## Effect of biaxial strain in the (010) plane on the volume per atom of SrCu2N2 (P2/m), with a target value in view

The aim is to find the biaxial strain in the (010) plane at which SrCu2N2 (P2/m) has a volume per atom of 14.02 Å³, to within 0.03 Å³. I use SevenNet-0 in SevenNet 0.13.0. Available settings: -1.5, -0.75, 0, +0.75 and +1.5 %. Calculations at other settings are not possible.

I start at -1.5 % and obtain 13.97 Å³.

The value so far is too low. Since stretching a crystal usually gives it more volume, I moved to 0 %, which gives 14.26 Å³.

Runs at -1.5 % and 0 % enclose the target, so I go to -0.75 %. It gives 14.11 Å³.

I stop here without a hit. The target, 14.02 Å³, falls between the results for the adjacent settings -1.5 % and -0.75 %, and neither result is close enough. I record -1.5 % as the closest, with 13.97 Å³, and a linear estimate of about -1.23 % for the point where 14.02 Å³ would be reached.